One candidate at a time, the mean nearest-neighbour distance of 11 crystals that contain niobium is calculated with PBEsol in SIESTA until one comes to 2.299 Å within 0.030 Å. The table gives the known mean atomic mass for every candidate.

| candidate | structure | mean atomic mass (u) |
|---|---|---|
| Nb3AlC2 | P6_3/mmc | 55 |
| TaNb3Sb4 | Pmm2 | 118 |
| TaNbO5 | Cm | 51 |
| TiNbSi4 | C2/m | 42 |
| MgNbO3 | cubic perovskite | 33 |
| NbAg | Pmma | 100 |
| Nb2SiN | P4/mmm | 57 |
| NbPt | Pmma | 144 |
| TaNbSiC | R3m | 78 |
| Ba2NbSnO6 | P4/mmm | 58 |
| NbCd2SbAs4 | Pmm2 | 92 |

The choice is guided by earlier results for crystals that contain niobium: where the mean atomic mass is higher, the mean nearest-neighbour distance is mostly larger too.

The first candidate is Nb2SiN, with a mean nearest-neighbour distance of 2.380 Å. As the value is above the target, TaNbO5 is chosen next for its lower mean atomic mass of 51 u. It yields 1.888 Å. As the value is below the target, Nb3AlC2 is chosen next for its higher mean atomic mass of 55 u. It yields 2.293 Å. At 2.293 Å, Nb3AlC2 reaches the target of 2.299 Å after three runs.